We're looking among 13 crystals of the CsCl type for one with a longitudinal speed of sound of 3.8 km/s, to within 0.1 km/s. We work through them one by one, using AM05 in SIESTA. The table below collects the mean nearest-neighbour distance of the candidates, as found in earlier calculations.

```
candidate  mean nearest-neighbour distance (Å)
CsI                                       3.97
CsAu                                      3.64
AlRh                                      2.58
SrMg                                      3.58
LuAu                                      3.01
CsBr                                      3.73
CsCl                                      3.58
SrCd                                      3.45
YAu                                       3.06
ScAg                                      2.93
SrHg                                      3.35
HfCu                                      2.76
MgAg                                      2.85
```

So to pick the next candidate, we lean on what earlier results show for crystals of the CsCl type: those with a larger mean nearest-neighbour distance mostly have a lower longitudinal speed of sound.

First up is HfCu: 4.0 km/s. Since the result is above the target, we pick MgAg with its larger mean nearest-neighbour distance of 2.85 Å. That gives 4.4 km/s. So MgAg took us further from the target, even though mean nearest-neighbour distance said otherwise. Mean nearest-neighbour distance is only a rough guide, and the search continues. Since the result is above the target, we pick YAu with its larger mean nearest-neighbour distance of 3.06 Å. That gives 3.9 km/s. This crystal fits, and the search ends after three runs.